The mean nearest-neighbour distance of TaP (WC type) depends on the thickness of a film with (11-20) faces. Which thickness of a film with (11-20) faces gives 2.4597 Å, within 0.0010 Å? PBEsol calculations in VASP 6.6.1 are used to find out. Runs are available only at 6.6, 8.2, 9.9 and 11.5 Å.

The search starts at 8.2 Å. The result is 2.4757 Å.

This is above the target. To find the direction, a second run is made at 6.6 Å. It gives 2.4603 Å. This meets the target of 2.4597 Å. No further runs.